The density of Zn2AlInO5 (P6_3/mmc) depends on the biaxial strain in the (0001) plane. We look for the biaxial strain in the (0001) plane at which it equals 5.710 g/cm³, within 0.010 g/cm³. All runs use r2SCAN+rVV10 in the unnamed code. Only the settings -1, 0, +1 and +2 % are available for the calculations.

We begin at 0 %. The result is 5.776 g/cm³. The value so far is too high. We know that stretching a crystal usually lowers its density. This tells us which side to search. The next setting is +1 %, and it gives 5.709 g/cm³. This lies within the tolerance, so we are done. If we interpolate between the runs, the exact value 5.710 g/cm³ lies at roughly +0.99 %.